# A crystal with the wanted band gap, picked from crystals that contain gallium

Looking for a band gap of 4.69 eV within 0.10 eV among 13 crystals that contain gallium, calculating one candidate at a time with PBE in Quantum ESPRESSO 7.5.

From earlier calculations we already know the formation energy for every candidate. Here they are:

```
candidate,formation energy (eV/atom)
Ta3Cr3Ga2 (Pmm2),0.04
LuAl6GaO12 (R3),-2.87
AlGaCu2O4 (Pnnm),-1.66
GaN (wurtzite),-0.46
GaHgO2 (Cmmm),-1.12
Ga6InSb4As3 (R3m),-0.18
AlGaIn2N4 (Pmm2),-0.18
GaInBiP (P3m1),0.03
Al2Ga6P7N (Pm),-0.41
Zn3AlGaO6 (R3m),-1.83
Ga2InAs3 (Imm2),-0.30
AlGa2BSb4 (Pm),0.08
CaLaGaO4 (I4mm),-2.69
```

Among crystals that contain gallium, a higher formation energy mostly goes with a smaller band gap in earlier results. We use that to guide the choice.

First candidate: GaInBiP, with a band gap of 0.00 eV.

Too low, so we chose LuAl6GaO12, with a lower formation energy of -2.87 eV/atom. It gives 4.64 eV.

That matches 4.69 eV within the tolerance, so this is our crystal.